Determination of the strain along [0001] under uniaxial stress at which ZnSnO3 (R-3) attains a specified effective hole mass

Calculations with LDA, carried out in CP2K, were used to determine the strain along [0001] under uniaxial stress at which the effective hole mass of ZnSnO3 (R-3) equals 2.124 mₑ within 0.005 mₑ. The crystal structures were relaxed beforehand with r2SCAN. The search is restricted to the computed settings, namely -1, -0.5, 0, +0.5 and +1 %.

At +1 %, the initial calculation yields 2.025 mₑ. A value that is too low at the outermost setting leaves only one direction open. This was the outcome of the first run, and the search continued with +0.5 %, which gave 2.046 mₑ. On a straight line through the last two results, the target lies at approximately -1.36 %. At -1 %, the closest available setting, the value is 2.123 mₑ. As the result falls within the tolerance, the search is complete.

For reference, every run described above is collected in the table below, in chronological order.

| strain (%) | hole mass (mₑ) |
|---|---|
| 1 | 2.025 |
| 0.5 | 2.046 |
| -1 | 2.123 |